Using PBE+D3(BJ) in VASP, we searched for the biaxial strain in the (001) plane at which the density of TeSe11 (C2) came to 5.334 g/cm³, within 0.010 g/cm³. Calculations could be done only for the settings -1.2, 0, +1.2 and +2.4 %, and no values between or beyond these were available.

I started at 0 %, which gave 5.517 g/cm³. At this point the value was too high. From physics, stretching a crystal usually lowers its density. Following this, +1.2 % was run next and gave 5.425 g/cm³. The last two runs, joined by a straight line, pointed to about +2.4 %. Since the nearest available setting was +2.4 %, the run was made there. It gave 5.333 g/cm³. This met the target of 5.334 g/cm³ within the tolerance, so the search was complete.